**Finding the right biaxial strain in the (010) plane for the minimum direct gap of ZnSiN2 (Pna2_1)**

The question was at which biaxial strain in the (010) plane the minimum direct gap of ZnSiN2 (Pna2_1) reaches 5.28 eV, to within 0.02 eV. I've tried to answer it with GLLB-SC calculations in GPAW. Bear in mind that the structures were relaxed with a different method, PBE, before these runs. The set-up only allows runs at -2, -1, 0, +1 and +2 %, so I can't check any intermediate values.

Starting at 0 %, I obtained 5.19 eV. Since the result is below the target and one run says nothing about the direction, I ran a second calculation at −1 %, which came to 5.27 eV. So −1 % does the job, giving 5.27 eV against the target of 5.28 eV, and it took two runs.